This section determines, by r2SCAN+D3(BJ) calculations in VASP, the biaxial strain in the (0001) plane for which the phonon-limited hole mobility at 300 K in the strained plane of WSe2 (P6_3/mmc) is 685.09 cm²/(V s), within 20.00 cm²/(V s). Mobilities combine HSE06 bands (VASP) with GGA electron–phonon couplings (Quantum ESPRESSO). The admissible settings for a run are limited to 0, +0.75, +1.5 and +2.25 %.

A first calculation at 0 % gives a value of 510.29 cm²/(V s). The value from the first run was too low, and that run already used an extreme setting. So the search can only go one way. +1.5 % comes next and gives 721.14 cm²/(V s). The target is enclosed by the runs at 0 % and +1.5 %. The setting +0.75 % lies between them and gives 622.92 cm²/(V s). The search ended without a matching setting. The results for +0.75 % and +1.5 %, adjacent among the available settings, bracket the target of 685.09 cm²/(V s), yet both lie outside the tolerance. The nearest result, 721.14 cm²/(V s), belongs to +1.5 %, and a straight line between the two results reaches the target at approximately +1.22 %.